Biaxial strain in the (001) plane required for a given band gap of Sn4Te2SeS (Pm)

For Sn4Te2SeS (Pm), the biaxial strain in the (001) plane is varied until the band gap equals 1.03 eV within 0.01 eV. Each run uses GLLB-SC in GPAW 26.7.0. The structures used here come from a prior relaxation with r2SCAN. The settings at which a run can be performed are -0.8, 0, +0.8 and +1.6 %, and no intermediate values are available.

Run 1 is made at 0 %. Result: 1.14 eV. Too high. A second run at +0.8 % is needed to see which way the value moves. It gives 1.08 eV. Fitting a straight line to the last two results puts the target near +1.47 %. The run is made at +1.6 %, the nearest available setting, and gives 1.03 eV. That lies within the tolerance, so no further run is needed. Total: three runs.